## A search of crystals of space group Cm for a chosen formation energy

Which of 11 crystals of space group Cm comes to a formation energy of −0.344 eV/atom, give or take 0.030 eV/atom? To find out, PBE+D4 calculations in CP2K are run for one candidate at a time.

Earlier calculations give the volume per atom of each candidate, as listed in the table below.

```
candidate,volume per atom (Å³)
Li3PSeS3,19.78
Al3Ga3SbN5,13.36
Al3Ga3PN5,12.30
Ga3SbAsP,23.73
In2SbAs,31.94
BiSb3Se2S4,25.05
Al3GaInSb5,30.22
BiSb3TeSe2S3,26.33
Al3SbAsP,23.80
Al3Ga3AsN5,12.61
Al3Ga4As3N4,15.22
```

Among crystals of space group Cm, a larger volume per atom has generally gone together with a higher formation energy in earlier results, which helps to decide which candidate to try. The crystal Li3PSeS3 comes first, and its formation energy turns out to be −0.945 eV/atom. To bring the result up, a crystal with a larger volume per atom is needed, and In2SbAs, with a volume per atom of 31.94 Å³, gives −0.106 eV/atom. The last two results, taken on a straight line, point to a volume per atom of about 28.49 Å³, so Al3GaInSb5 is chosen, whose volume per atom of 30.22 Å³ is closest among those left. It gives −0.088 eV/atom. With Al3GaInSb5 the value went the wrong way, despite what the volume per atom suggested, so more than the volume per atom is at work here. Further candidates follow. As the result is too high, the search moves to a smaller volume per atom and takes Al3SbAsP (23.80 Å³), which comes out at −0.343 eV/atom. This result lies within the tolerance, and the crystal is the one sought.